## Screening crystals of space group P3m1 for a target density

This search looks among 11 crystals of space group P3m1 for one whose density is 6.2 g/cm³ within 0.1 g/cm³, calculating candidates one by one with LDA in CP2K 2026.2. The following table collects the mean atomic mass, which is known in advance for all candidates.

\begin{tabular}{lr}
\hline
candidate & mean atomic mass (u) \\
\hline
Si3Ge & 39.2 \\
Ga4Se3S & 68.5 \\
Al3Bi2As & 95.6 \\
In4TeSeS2 & 91.2 \\
Cd5HgTeSe5 & 107.1 \\
YScIn2N4 & 52.4 \\
Al4Te2SeS & 59.3 \\
Mo4Te3Se3S2 & 89.0 \\
GeBi3SbTe7 & 142.9 \\
Zn2CdHgSe2S2 & 83.2 \\
Ga2InAs3 & 79.8 \\
\hline
\end{tabular}

The choice of candidates was guided by earlier results for crystals of space group P3m1, in which a higher mean atomic mass mostly came with a higher density.

The search starts with Si3Ge, for which the density is 3.2 g/cm³. To raise the result, we choose a crystal with a higher mean atomic mass, Cd5HgTeSe5 at 107.1 u, which gives 6.2 g/cm³. The search thus ends with this crystal as the one that was sought.